Using PBEsol in VASP 6.6.1, I vary the pressure until the volume per atom of Y3TaO7 (Cmcm) is 12.243 Å³ to within 0.090 Å³. The settings open to me are 0, 4, 8 and 16 GPa, and nothing else.

Starting at 16 GPa, I get 11.995 Å³. So far the result is too low. I know that pressure lowers the volume per atom, so the next setting to try was 4 GPa. It gave 12.690 Å³. The linear estimate from the last two runs is about 11.7 GPa. I used 8 GPa, the closest setting, and got 12.435 Å³. The search ends here. 12.243 Å³ lies between what 8 GPa and 16 GPa give, and there is nothing available between them. Both results are outside tolerance. Closest: 8 GPa, 12.435 Å³. Linear estimate for the target: about 11.5 GPa.